Setting the minimum direct gap of C (diamond) through adjustment of the thickness of a hydrogen-capped film with (111) faces

The question addressed here is which thickness of a hydrogen-capped film with (111) faces gives C (diamond) a minimum direct gap of 3.877 eV, to within 0.020 eV. Runs are carried out with PBE0@PBE in GPAW 26.7.0. Structural relaxation was carried out separately, with PBE, before the present calculations were run. The set of permitted settings is limited to 4.1, 10.3, 16.5 and 22.7 Å, and any run must use one of these.

Run one is made at 10.3 Å and gives 4.062 eV.

The value is too high. With only one point there is no indication of direction, so a second run follows at 16.5 Å, giving 3.885 eV.

The target is reached to within tolerance, and the search ends.